We have 11 crystals that contain bromine. We want one with a maximum zone-centre phonon frequency without LO shift of 200 cm⁻¹, give or take 9 cm⁻¹. Each candidate is calculated in turn with PBE+D3(BJ) in Quantum ESPRESSO.

Each candidate's mean atomic mass is known in advance, as follows:

```json
[
  {"candidate": "Mg2BrCl3 (P3m1)", "mean atomic mass (u)": 39.1},
  {"candidate": "CaBr2 (Pnnm)", "mean atomic mass (u)": 66.6},
  {"candidate": "RbCdBr3 (cubic perovskite)", "mean atomic mass (u)": 87.5},
  {"candidate": "CuBr (P4/nmm)", "mean atomic mass (u)": 71.7},
  {"candidate": "SbSBr (Pnma)", "mean atomic mass (u)": 77.9},
  {"candidate": "BiBr3 (P-31m)", "mean atomic mass (u)": 112.2},
  {"candidate": "Al2Se2BrCl (Pmm2)", "mean atomic mass (u)": 54.5},
  {"candidate": "RbGeBr3 (cubic perovskite)", "mean atomic mass (u)": 79.6},
  {"candidate": "MgIBr (P3m1)", "mean atomic mass (u)": 77.0},
  {"candidate": "LiCuBr2 (P-4m2)", "mean atomic mass (u)": 57.6},
  {"candidate": "CdHgI2Br2 (Pmm2)", "mean atomic mass (u)": 121.1}
]
```

Earlier results on crystals that contain bromine help here. Where the mean atomic mass is higher, the maximum zone-centre phonon frequency without LO shift is mostly lower. The next candidate is chosen on this basis.

1. First candidate: RbGeBr3, with a maximum zone-centre phonon frequency without LO shift of 81 cm⁻¹.
2. Below the target, so we move to a lower mean atomic mass. Al2Se2BrCl (54.5 u) yields 384 cm⁻¹.
3. The linear estimate from the last two results is a mean atomic mass of about 69.7 u. Among the remaining candidates, CuBr is nearest, with 71.7 u. The result is 174 cm⁻¹.
4. Drawing a straight line through the last two results gives about 69.6 u for the mean atomic mass. Of those left, CaBr2 (Pnnm) (66.6 u) is nearest: 211 cm⁻¹.

The search ends here without a match. From the results so far and the rule that guided the search, the wanted crystal should have a mean atomic mass between 66.6 u and 71.7 u. None of the untried candidates has a mean atomic mass in that range. The closest result was that of CaBr2 (Pnnm), at 211 cm⁻¹.